**Finding the strain along [11-20] under uniaxial stress that gives GeTe (R3m) a chosen minimum optical phonon frequency**

This section looks for the strain along [11-20] under uniaxial stress at which GeTe (R3m) has a minimum optical phonon frequency of 61.4 cm⁻¹. A deviation of 0.9 cm⁻¹ is allowed. The calculations use PBEsol in VASP. Runs are possible only at the following settings: 0, +0.5, +1 and +1.5 %.

I started at 0 %. This gives 74.0 cm⁻¹.

A value above the target at the end of the range leaves only one direction open. The run with +0.5 % comes next and gives 68.2 cm⁻¹.

The last two runs define a straight line. This line reaches the target at roughly +1.09 %. The run at the nearest setting, +1 %, gives 62.0 cm⁻¹.

The result of 62.0 cm⁻¹ is within the tolerance. So the target is reached at +1 %. The search needed three runs.